Searching crystals that contain germanium for a target band gap

The band gap should be 5.8 eV, within 0.2 eV. Candidates: 15 crystals that contain germanium, calculated in turn with HSE06 in VASP 6.6.1.

From earlier calculations, the mean nearest-neighbour distance of each candidate is known:

| candidate | structure | mean nearest-neighbour distance (Å) |
|---|---|---|
| Be2Ge | antifluorite | 2.32 |
| SiGe6O8 | F-43m | 1.82 |
| Mg2SiGeO6 | C2/m | 1.87 |
| Si7Ge | R-3m | 2.47 |
| Si3Ge3N8 | C2 | 1.76 |
| Hf2SiGeO8 | P2/c | 1.75 |
| TiPdGe | half-Heusler | 2.56 |
| HfGeO3 | cubic perovskite | 2.20 |
| CaGe2O5 | C2/c | 1.83 |
| BeCdGe2As4 | I-4 | 2.37 |
| SiGe | P6_3mc | 2.40 |
| MgGeP2 | I-42d | 2.38 |
| GeO2 | P4_12_12 | 1.74 |
| Ba2ZrGeO6 | Fm-3m | 2.13 |
| GePb3Te4 | R3m | 2.99 |

For crystals that contain germanium, earlier results link mean nearest-neighbour distance and band gap: where the mean nearest-neighbour distance is larger, the band gap is mostly smaller. This sets the order of the search.

First candidate: HfGeO3, band gap 2.6 eV. The result is too low. Moving to a smaller mean nearest-neighbour distance, Hf2SiGeO8 at 1.75 Å gives 6.9 eV. A straight line through the last two results puts the target at a mean nearest-neighbour distance of about 1.87 Å. Nearest remaining: Mg2SiGeO6 (1.87 Å), which gives 5.7 eV. This crystal meets the target within the tolerance. The search stops here.